We search 12 crystals that contain zinc for one with a transverse speed of sound of 1.962 km/s, within 0.020 km/s, and calculate the transverse speed of sound with Stillinger-Weber in LAMMPS 22 Jul 2025 for one candidate at a time.

The table shows the mean nearest-neighbour distance of every candidate, taken from earlier calculations.

```json
[
  {"candidate": "ZnHg2Te3", "structure": "I-4m2", "mean nearest-neighbour distance (Å)": 2.7251},
  {"candidate": "Zn3CdHg2S6", "structure": "P1", "mean nearest-neighbour distance (Å)": 2.3938},
  {"candidate": "ZnS", "structure": "wurtzite", "mean nearest-neighbour distance (Å)": 2.3408},
  {"candidate": "Zn5Se4S", "structure": "I-4m2", "mean nearest-neighbour distance (Å)": 2.4275},
  {"candidate": "ZnCd3TeSe3", "structure": "P3m1", "mean nearest-neighbour distance (Å)": 2.5826},
  {"candidate": "Zn5HgTe5S", "structure": "P3m1", "mean nearest-neighbour distance (Å)": 2.5783},
  {"candidate": "Zn3Cd6HgTe8Se2", "structure": "C2", "mean nearest-neighbour distance (Å)": 2.6742},
  {"candidate": "Zn2Cd2TeSe2S", "structure": "Pmm2", "mean nearest-neighbour distance (Å)": 2.5012},
  {"candidate": "Zn2TeSe", "structure": "P-4m2", "mean nearest-neighbour distance (Å)": 2.5212},
  {"candidate": "Zn4CdSeS4", "structure": "R3m", "mean nearest-neighbour distance (Å)": 2.3734},
  {"candidate": "Zn2CdHgTe2Se2", "structure": "Pm", "mean nearest-neighbour distance (Å)": 2.5484},
  {"candidate": "ZnCdHg4S6", "structure": "Cm", "mean nearest-neighbour distance (Å)": 2.4567}
]
```

For crystals that contain zinc, earlier results show that the transverse speed of sound mostly falls as the mean nearest-neighbour distance rises, with a larger mean nearest-neighbour distance giving a lower transverse speed of sound. This steers the search.

1. Our first calculation, for Zn3CdHg2S6, yields a transverse speed of sound of 2.118 km/s.
2. The result is too high, so we move to a crystal with a larger mean nearest-neighbour distance: ZnCdHg4S6, with 2.4567 Å. It gives 1.973 km/s.

With this result the crystal matches 1.962 km/s, and the search stops after two runs.